**Setting the band gap of GeO2 (rutile) by means of pressure**

At which pressure does the band gap of GeO2 (rutile) come to 1.94 eV, within 0.03 eV? The search answers this with PBE+SOC calculations in FLEUR. These calculations start from structures relaxed with PBEsol. Calculations are available only at 0, 3, 6, 9 and 12 GPa.

The search starts at 0 GPa. The result is 1.62 eV.
The first run used an extreme setting. Its value was too low. Only settings on one side remain. The next run uses 3 GPa. It gives 1.78 eV.
A linear estimate gives about 6.0 GPa. The run is made at 6 GPa, as close as the settings allow. The result is 1.92 eV.
This is within the tolerance. The search ends here.